**A search over the share of Na replaced by K for a target bulk modulus in Na2S (antifluorite)**

The aim is a bulk modulus of 30.3 GPa for Na2S (antifluorite), within 0.5 GPa, by changing the share of Na replaced by K. Each setting was calculated with PBEsol, using VASP. Since the calculations can only be done at 0, 62.5, 87.5 and 100 %, the question really comes down to which of these settings gets closest.

A first run at 87.5 % gives 20.9 GPa. Too low so far. To see which way the value moves, a second run was made at 0 %, with the result 30.1 GPa. This is close enough to the target of 30.3 GPa, and the search ends after two runs.